The task is to identify which of 9 single layers has an ionisation energy within 0.100 eV of 6.325 eV, calculating the ionisation energy with r2SCAN+D3(BJ) in GPAW for one candidate at a time. The structures had been relaxed with PBE+D3(BJ) before these calculations. The table below lists the band gap of every candidate, taken from earlier calculations.

| candidate | band gap (eV) |
|---|---|
| Bi2Te2Se | 1.196 |
| Bi2TeSe2 | 1.519 |
| InTe | 1.959 |
| CdCl2 | 4.596 |
| PbI2 | 2.994 |
| SnO2 | 3.256 |
| InCuTe2 | 1.153 |
| P | 0.885 |
| Bi2Te3 | 1.366 |

The search draws on a trend seen earlier for single layers: a larger band gap mostly comes with a higher ionisation energy. The search begins with SnO2, which gives 8.795 eV. The result exceeds the target. Moving to a smaller band gap, we take InCuTe2 (1.153 eV), which gives 4.817 eV. A straight line through the last two results puts the target at a band gap of about 1.950 eV. Of the remaining crystals, InTe comes nearest (1.959 eV) and gives 5.722 eV. Below target, so the search moves to PbI2, with a larger band gap (2.994 eV), and obtains 6.597 eV. No untried candidate has a band gap between 1.959 eV and 2.994 eV, the range that the results and the search rule point to. The search therefore ends without a result after four runs. The closest computed value was PbI2's, 6.597 eV.